At which biaxial strain in the (001) plane does the maximum atomic spin moment of FeCo (Cmmm) reach 2.559 μB, within 0.005 μB? We answer this with PBEsol calculations in GPAW 26.7.0. Calculations exist for -3, -2, -1 and 0 % and for no other settings.

We start at −2 %. The result is 2.506 μB. The value is too low, but the direction is not yet known. A second run at −3 % gives 2.459 μB. A linear estimate from the last two runs points to about −0.9 %. We run the nearest setting, −1 %, and get 2.545 μB. That is closer, but not there yet. Going further, to 0 %, gives 2.571 μB. No setting meets the target. −1 % and 0 % are neighbours, and the target of 2.559 μB lies between their results. Neither is within the tolerance. The closest is 0 %, with 2.571 μB. A straight line between the two reaches 2.559 μB at about −0.5 %.